Find one of 14 crystals of space group R3m whose mean nearest-neighbour distance is 1.86 Å, within 0.03 Å. You compute the candidates one after another using PBEsol in CP2K.

The table gives the mean atomic mass, already known, for every candidate.

```
candidate	mean atomic mass (u)
SiGe	50.36
Pd5SnPb	122.57
AlBN2	16.45
TaCu3TeSe3	92.01
Tl3AsS3	112.03
K4CdAsP	53.53
Y2Sc2AlN5	36.47
CdHgS2	94.28
MnInF3	45.35
Cu2PBr	59.49
GaIn6As6P	88.51
Hf5Ge2SnC2	118.04
Si3GeC4	25.62
KSiAsO	39.53
```

Among crystals of space group R3m, those with a higher mean atomic mass mostly have a larger mean nearest-neighbour distance in earlier results, and this guides our choice.

1. First you compute Pd5SnPb and get 2.67 Å.
2. That is too high, so the next candidate has a lower mean atomic mass: KSiAsO, with 39.53 u. It gives 2.05 Å.
3. Too high, so you choose AlBN2, whose mean atomic mass is lower at 16.45 u. The calculation gives 1.65 Å.
4. A straight line through the two latest results reaches the target at a mean atomic mass of about 28.57 u. The best match left is Si3GeC4 (25.62 u), and it yields 1.84 Å.

The value is close enough to 1.86 Å, so this crystal is the answer.